The task is to find, among 10 crystals of space group I-4m2, one whose band gap is 0.24 eV, within 0.06 eV. I calculate candidates one by one with PBE+D3(BJ) in CP2K. The structures come from an earlier relaxation with PBEsol, not with the method used here.

For each candidate, the mean atomic mass is already known. The table gives it.

| candidate | mean atomic mass (u) |
|---|---|
| Ga3In2As4P | 76.9 |
| Ga3Sb2As | 87.9 |
| AlGa2Sb2As | 80.8 |
| AlGa4P5 | 46.1 |
| Ga4InSb3As2 | 90.9 |
| AlGa2As2P | 57.9 |
| Mg3Se2S | 43.8 |
| AlGa2P3 | 43.2 |
| In5As2P3 | 81.7 |
| InCuAg2 | 98.5 |

The choice follows a trend from earlier results for crystals of space group I-4m2: a higher mean atomic mass mostly comes with a smaller band gap.

My first calculation is for AlGa4P5 and gives 1.59 eV. Too high, so I move to a higher mean atomic mass. AlGa2Sb2As has 80.8 u and comes out at 0.00 eV. The linear estimate from the last two results points to a mean atomic mass of about 75.6 u. Ga3In2As4P is nearest among those left, with 76.9 u, and comes out at 0.20 eV. This lies within the tolerance, so the search ends with this crystal after three runs.